Here the search runs over 12 crystals of four elements. The aim is a minimum direct gap of 0.64 eV, within 0.10 eV, and each candidate is calculated separately with PBE in GPAW. Before these calculations were made, the structures were relaxed with PBEsol, a different method. The following table lists the known mean atomic mass of every candidate.

| candidate | structure | mean atomic mass (u) |
|---|---|---|
| GeSn2Te2S | P3m1 | 100 |
| Zn6Te3SeS2 | P31m | 77 |
| ZnCdHgS3 | P3m1 | 79 |
| K2IBrO6 | Cm | 38 |
| SiGeSn2O8 | Pm | 39 |
| InTlBrCl | P4mm | 109 |
| Al3GaSb2As2 | Pmm2 | 68 |
| LiGaTeS | R3m | 59 |
| SrZr2PbO6 | Fm-3m | 57 |
| Al4SbAsP2 | Cm | 46 |
| Cd3HgTe3S | Pmm2 | 119 |
| Cs2IBrO6 | Cm | 57 |

Earlier results for crystals of four elements show that those with a higher mean atomic mass mostly have a smaller minimum direct gap. This guides the choice of the next candidate. First we calculate GeSn2Te2S, which gives 0.19 eV. Too low. Following the rule of thumb, we choose Zn6Te3SeS2, whose mean atomic mass of 77 u is lower, and find 0.42 eV. The value falls short, so we pick LiGaTeS, whose mean atomic mass is lower at 59 u. It yields 1.59 eV. The result lies above the target. We therefore turn to a crystal with a higher mean atomic mass, namely Al3GaSb2As2 (68 u), and obtain 0.55 eV. This crystal is therefore the one we were looking for.